The task was to find a crystal with a Debye temperature of 689 K, within 30 K, among 11 crystals of space group Cmc2_1 that contain nitrogen. Calculations used PBEsol in the unnamed plane-wave code, one crystal after another. Each candidate had a volume per atom from previous calculations. These values are listed below.

| candidate | volume per atom (Å³) |
|---|---|
| TaNbN2 | 10.644 |
| B3As2N | 10.524 |
| Ga3P2N | 16.675 |
| ZrHf2AlN | 16.608 |
| AlGa2N3 | 11.066 |
| Zn2GaNO2 | 11.676 |
| Al3P2N | 16.323 |
| AlB2N3 | 7.196 |
| Al2InN3 | 11.979 |
| B3P2N | 9.437 |
| Al2GaN3 | 10.767 |

For crystals of space group Cmc2_1 that contain nitrogen, earlier data linked volume per atom and Debye temperature. A larger volume per atom mostly came with a lower Debye temperature. That guided which candidate we tried.

Ga3P2N was calculated first. The Debye temperature was 474 K. Too low. The next candidate needed a smaller volume per atom. Al3P2N had 16.323 Å³ and gave 603 K. This was too low. We picked Zn2GaNO2, with a smaller volume per atom of 11.676 Å³. The result was 461 K. This time the rule of thumb failed. Zn2GaNO2 was further from the target. So volume per atom was not all that counted, and we continued. Since the result falls short of the target, the next candidate should have a smaller volume per atom. B3P2N, at 9.437 Å³, is selected and yields 1221 K. A straight line through the last two results put the target at a volume per atom of about 11.004 Å³. Of the crystals left, AlGa2N3 came nearest, with 11.066 Å³. It gave 684 K. The crystal matched the target. We stopped here.